At what pressure does the c-axis Drude plasma energy of Ag (hcp) reach 9.193 eV, to within 0.007 eV? We answer this with calculations using PBEsol in the unnamed plane-wave code. The set of available settings is limited to 0, 1.5, 3 and 4.5 GPa.

We start at 0 GPa, which gives 9.056 eV. At the extreme setting the value is too low. With no setting further out to try, the search has to continue on the opposite side, and 1.5 GPa is the next candidate. Its result is 9.097 eV.

A straight line through the last two runs reaches the target at about 5.0 GPa. The nearest available setting is 4.5 GPa, which gives 9.196 eV. That is within the tolerance, so the search finishes after three runs.

All of the runs mentioned in this section are set out in the table below, in order of when they were carried out.

```
pressure (GPa),c-axis Drude plasma energy (eV)
0,9.056
1.5,9.097
4.5,9.196
```